This entry searches 9 crystals that contain magnesium for an effective electron mass of 0.49 mₑ within 0.01 mₑ, calculating one candidate at a time by LDA in GPAW. The following table collects the band gaps of the candidates, taken from earlier calculations.

| candidate | structure | band gap (eV) |
|---|---|---|
| Mg2HfGeO6 | R3 | 4.2 |
| CaMgO2 | R-3m | 4.3 |
| MgCu2SiS4 | I-42m | 1.7 |
| MgBeO2 | P3m1 | 4.7 |
| Mg2AlCuSe4 | I-42m | 1.5 |
| MgCd2Te2S | I-4m2 | 1.1 |
| MgSn2Br6 | P-31m | 1.5 |
| Mg3Zn2Cd3S8 | Pm | 1.8 |
| Mg2C | antifluorite | 0.8 |

Among crystals that contain magnesium, a larger band gap has mostly gone with a larger effective electron mass in earlier results. I let this guide which candidate to try. The first candidate is MgSn2Br6, and its effective electron mass comes out as 0.34 mₑ. The result stays under the target, so the next candidate should have a larger band gap. For Mg3Zn2Cd3S8, with 1.8 eV, I get 0.18 mₑ. This goes against the rule: Mg3Zn2Cd3S8 lies further from the target than before. So band gap alone does not settle the matter, and I continue. To bring the value up I take CaMgO2, whose band gap of 4.3 eV is larger. It yields 0.68 mₑ. Too high. I therefore pick Mg2HfGeO6, whose band gap is smaller at 4.2 eV, and obtain 0.49 mₑ. This crystal meets the target of 0.49 mₑ, so the search ends here.